### Setting the biaxial strain in the (001) plane to reach a target volume per atom in Ta3Nb3Si4 (Amm2)

At which biaxial strain in the (001) plane does the volume per atom of Ta3Nb3Si4 (Amm2) come to 16.21 Å³, within 0.03 Å³? We answered this with PET-OMat-S calculations in UPET 0.3.1. Only -1.6, -0.8, 0, +0.8 and +1.6 % are available as settings for the runs.

Starting at 0 %, we obtain 15.99 Å³.

It is known that stretching a crystal usually gives it more volume. The result so far was too low, so the next setting was +0.8 %. This gave 16.15 Å³.

The value moved toward the target but did not reach it. The next run, at +1.6 %, gives 16.30 Å³.

No setting met the tolerance. The target of 16.21 Å³ lies between the results for +0.8 % and +1.6 %, which are neighbouring settings, but neither result is close enough. The closest is +0.8 %, with 16.15 Å³. A straight line between the two results reaches the target at about +1.12 %.

The table below lists all runs in the order in which they were made.

| strain (%) | volume per atom (Å³) |
|---|---|
| 0 | 15.99 |
| 0.8 | 16.15 |
| 1.6 | 16.30 |